Identification of a crystal with a specified effective hole mass among crystals that contain tantalum

From a set of 11 crystals that contain tantalum, a crystal with an effective hole mass of 1.2 mₑ, within 0.1 mₑ, is to be found by successive LDA calculations with GPAW.

Values of the minimum direct gap from earlier calculations are given below for all candidates.

```
candidate              minimum direct gap (eV)
Ta2Zn4O9 (P-3c1)                           3.0
TaAgO3 (R-3c)                              1.7
YTaSi2O8 (I-4m2)                           3.7
TaCoSi (half-Heusler)                      1.6
YTaSiGeO8 (I-4m2)                          3.8
ScTaO4 (P-4m2)                             2.9
Sr2TaBiO6 (I4/m)                           2.5
TaAu3S4 (P-43m)                            1.0
TaVO5 (Pm)                                 1.2
ScTaSi2O8 (I-4m2)                          4.1
Ca2TaAlO6 (I4/m)                           4.1
```

Among crystals that contain tantalum, a larger effective hole mass has mostly been found together with a larger minimum direct gap in earlier work. The selection is guided accordingly.

A value of 2.4 mₑ is obtained for ScTaSi2O8, the first candidate. The result lies above the target, and the next candidate is therefore Sr2TaBiO6, whose minimum direct gap is smaller at 2.5 eV. A value of 0.4 mₑ is obtained. From a straight line through the two most recent results, a minimum direct gap of about 3.1 eV is expected to meet the target. Ta2Zn4O9 (3.0 eV) comes closest among those left and gives 1.5 mₑ. A linear estimate from the last two results puts the target near a minimum direct gap of 2.9 eV. The nearest remaining candidate, ScTaO4, with 2.9 eV, yields 1.2 mₑ. This result is within the tolerance, so this crystal was identified as the one sought.